Question for this entry: at which biaxial strain in the (0001) plane does the c-axis lattice thermal conductivity at 300 K of TiSiC2 (R3m) come to 61.03 W/(m K) (within 0.40 W/(m K))? I answer it with PBEsol runs in GPAW 26.7.0. For this, I am restricted to runs at -1, 0, +1 and +2 %.

Run 1 at 0 %: 57.57 W/(m K).

That falls short of the target. I needed a second point to see the direction and took -1 %: 53.71 W/(m K).

Drawing a straight line through the last two points puts the target near +0.9 %. At +1 %, the nearest available, the result is 59.80 W/(m K).

Right direction, not far enough. Next is +2 %, further on, which gives 60.93 W/(m K).

Good enough: the result is within tolerance, and I made four runs in total.